Calculations with r2SCAN in VASP are used to establish the pressure that gives Sr2IrO4 (I4/mmm) a density of 7.534 g/cm³, to within 0.010 g/cm³. Runs are limited to the following settings: 0, 1.5, 3 and 4.5 GPa.

The first run, at 0 GPa, gives 7.326 g/cm³.

So far the value is too low. It is known that pressure raises the density, and the search is therefore moved to 1.5 GPa, where 7.398 g/cm³ results.

The last two runs, joined by a straight line, put the target at roughly 4.3 GPa. The run is made at 4.5 GPa, the nearest available setting, and gives 7.535 g/cm³.

The result agrees with the target, 7.534 g/cm³, to within the tolerance. The search is therefore stopped.